**On the share of In replaced by Al required for a chosen Debye temperature in InN (zinc blende)**

This search looks for the share of In replaced by Al at which the Debye temperature of InN (zinc blende) equals 707.7 K, with a tolerance of 30.0 K. The calculations are done with MACE-MPA-0 in MACE. No setting other than 0, 25, 50, 75 and 100 % is available for a run.

The search begins at 50 %, which gives 519.9 K. Since the value is too low and one run cannot indicate the direction, 0 % is tried next and gives 351.0 K. The last step went the wrong way. The next run is therefore at 75 %, on the other side, and gives 688.0 K. The target was 707.7 K. This result is within the tolerance, so no further run is needed.